### The minimum direct gap of films that contain fluorine: a targeted search

The aim is to find, among 12 films that contain fluorine, a crystal whose minimum direct gap is 5.1 eV to within 0.2 eV. Candidates were calculated one after another using r2SCAN in VASP. The table below gives, for each candidate, the mean nearest-neighbour distance obtained in earlier calculations.

```
candidate      crystal structure    film  mean nearest-neighbour distance (Å)
CdF2(111)               fluorite   6.2 Å                                 2.34
LaSeF(11-20)            P6_3/mmc   8.4 Å                                 2.57
PbF2(001)                   Pnma   7.6 Å                                 2.35
RbNaF2(110)               P4/mmm   7.9 Å                                 2.44
PbClF(11-20)            P6_3/mmc   4.3 Å                                 2.45
KAsF6(11-20)                 R-3   3.7 Å                                 1.86
LuF3(11-20)                P-3m1   7.7 Å                                 2.14
RbAsF6(11-20)                R-3  11.4 Å                                 1.89
BaCdAsF(100)              P4/nmm   6.6 Å                                 2.61
CaZnF4(001)               I4_1/a  11.0 Å                                 1.98
MgF2(001)                   Pa-3   9.9 Å                                 1.95
BaClF(100)                P4/nmm   8.7 Å                                 2.75
```

The selection is guided by earlier results for films that contain fluorine: in these, a larger mean nearest-neighbour distance mostly goes with a smaller minimum direct gap.

A first calculation on CaZnF4(001) yields 5.8 eV.

As the result exceeds the target, the search moves to a larger mean nearest-neighbour distance. The next candidate, LuF3(11-20) (2.14 Å), yields 6.9 eV.

The result for LuF3(11-20) does not follow the expected trend and moves away from the target. The mean nearest-neighbour distance is therefore only a partial guide, and further candidates are considered. To lower the result, a candidate with a larger mean nearest-neighbour distance is needed. RbNaF2(110), at 2.44 Å, gives 5.2 eV.

This is the crystal that was looked for, and the search concludes after three runs.